Which of 11 crystals of space group P-4m2 that contain selenium has a volume per atom of 19.04 Å³, within 0.40 Å³? We calculate the volume per atom one candidate at a time with PBE in VASP 6.6.1. Each candidate's mean atomic mass is known beforehand and given below.

```
candidate  mean atomic mass (u)
CdHg3Se4                    129
ZnBe2Se3                     53
ZrIn2Se3                     93
Ga2SeS3                      52
Mg5CdSe6                     59
Ga2GeSe3                     75
HfPdSe2                     111
Zn2SeS                       60
Ga2SnSe3                     83
Nb2SnSe                      96
Be2Se                        32
```

Guiding the search is a trend seen earlier in crystals of space group P-4m2 that contain selenium, whose members with a higher mean atomic mass mostly show a larger volume per atom.

Starting from Zn2SeS, the calculated volume per atom is 21.86 Å³. The value lies above the target. Next is Be2Se, whose mean atomic mass of 32 u is lower, and it gives 15.03 Å³. A linear estimate based on the last two results gives a mean atomic mass of about 48 u. Of the remaining crystals, Ga2SeS3 is closest at 52 u, and its result is 21.26 Å³. In short, no crystal was found for the target of 19.04 Å³ after three runs. Judging by the results and the search rule, the mean atomic mass should lie between 32 u and 52 u, and no candidate left untried lies there. The closest so far is Ga2SeS3's 21.26 Å³.